**Search among films that contain sulfur for a specified ionisation energy**

Question: which of 8 films that contain sulfur has an ionisation energy of 5.44 eV, within 0.06 eV? The ionisation energy is calculated for one candidate at a time with HSE06@PBE in GPAW. The crystal structures had been relaxed with r2SCAN before these calculations.

Known values of the band gap, from earlier calculations, are as follows.

| candidate | crystal structure | film | band gap (eV) |
|---|---|---|---|
| Cd2SeS(11-20) | P3m1 | 8.4 Å | 2.52 |
| ZnPbS2(11-20) | R3m | 7.8 Å | 2.47 |
| GaInS3(11-20) | R3c | 12.7 Å | 2.41 |
| MgZn4S5(100) | Imm2 | 7.6 Å | 3.78 |
| Pb4Te3S(100) | C2/m | 21.8 Å | 1.16 |
| BiSI(010) | Pnma | 4.2 Å | 3.02 |
| Mg2Zn4Te3S3(010) | Cm | 6.2 Å | 3.24 |
| TlS(101) | I4/mcm | 10.2 Å | 1.95 |

Earlier results for films that contain sulfur show that those with a larger band gap mostly have a higher ionisation energy. This guides the choice of candidates.

A first calculation for BiSI(010) returns 6.87 eV. That is too high, so a crystal with a smaller band gap is next: Pb4Te3S(100), with a band gap of 1.16 eV. It gives 5.32 eV. That is too low, so a crystal with a larger band gap is next: GaInS3(11-20), with a band gap of 2.41 eV. It gives 7.30 eV. Next, TlS(101), picked for its smaller band gap of 1.95 eV because the last value was too high. It returns 5.40 eV. This is the crystal the search was looking for, so it ends here.